### Finding the biaxial strain in the (0001) plane that gives B2O3 (R-3c) a chosen minimum direct gap

The question: at which biaxial strain in the (0001) plane does the minimum direct gap of B2O3 (R-3c) reach 5.794 eV, within 0.020 eV? Calculations with r2SCAN in VASP 6.6.1 answer it. Structure relaxation was done separately, with r2SCAN+rVV10. Only the settings 0, +1, +2 and +3 % are open to us.

The first run, at +1 %, gives 5.701 eV.

Too low so far. We cannot yet tell which way to move. The second run, at 0 %, yields 5.799 eV.

The result is close enough to 5.794 eV. The search is complete after two runs.